The question is at which share of Fe replaced by Mo the lattice parameter c of Fe3Ni2 (C2/m) reaches 2.47 Å, within 0.01 Å. We answer it with EAM calculations in LAMMPS 22 Jul 2025. The settings we can actually compute are 0, 33.3, 66.7 and 100 %, and no others.

The first run, at 66.7 %, gives 2.63 Å. That is too high. One run does not tell us which way to go, so we try 33.3 % next and get 2.56 Å. That step went the right way but not far enough, so we go on to 0 %. It gives 2.47 Å. This is close enough to 2.47 Å, within the tolerance. The search ends after three runs.